Calculations at the rSCAN level in GPAW are used here to find at which biaxial strain in the (100) plane the mean nearest-neighbour distance of Al2GaP3 (I-4m2) equals 2.3752 Å, within 0.0020 Å. At present, the calculations can be carried out at -2, -1, 0, +1 and +2 % only.

A first run at -1 % comes out at 2.3539 Å. At present the value is too low. Physics tells us that stretching a crystal usually moves its atoms apart, so +1 % comes next. Its result is 2.3761 Å. The search is complete after two runs, since the value meets the tolerance. By interpolation, the value would be exactly 2.3752 Å at about +0.92 %.